# Screening crystals of space group Cm that contain nitrogen by their formation energy

Out of 12 crystals of space group Cm that contain nitrogen, we look for a crystal whose formation energy comes to -0.345 eV/atom, allowing 0.050 eV/atom. Its formation energy is computed candidate by candidate with r2SCAN in the unnamed code.

From earlier calculations, we know the volume per atom of each candidate. The values are collected in the table below.

```
candidate    volume per atom (Å³)
Ga3BSb3N                   21.900
Ga3SbN4                    12.801
Hf2Ti3MoN6                 10.360
Ga3BAs3N                   17.589
Ga3BP3N                    15.808
Y3Ga2InN6                  12.733
GaInN2                     13.378
NbVN2                       9.747
Ga3AlN4                    11.131
AlGa7N8                    11.250
Al5GaAs3P2N                19.762
B2AsN                       9.436
```

Among crystals of space group Cm that contain nitrogen, a larger volume per atom has mostly gone together with a higher formation energy in earlier results, and the search uses this to decide which candidate to try.

For the first candidate, Ga3BP3N, the formation energy is found to be -0.264 eV/atom.

That result is too high, so a crystal with a smaller volume per atom comes next: GaInN2, whose volume per atom is 13.378 Å³. It gives -0.316 eV/atom.

This is within the tolerance around the target of -0.345 eV/atom, so the crystal sought has been found.